Aim of this series: the strain along [0001] under uniaxial stress giving TaAl5 (R-3c) a volume per atom of 16.15 Å³ within 0.01 Å³, found from runs with PBEsol in Quantum ESPRESSO 7.5. Only the settings 0, +0.75, +1.5 and +2.25 % were available for runs.

The series began at +1.5 %, with a result of 16.08 Å³. So far the result was too low. It is known that stretching a crystal usually gives it more volume. On that basis +2.25 % was chosen next. It gave 16.15 Å³. The search ended here, since the result was inside the tolerance. Total: two runs.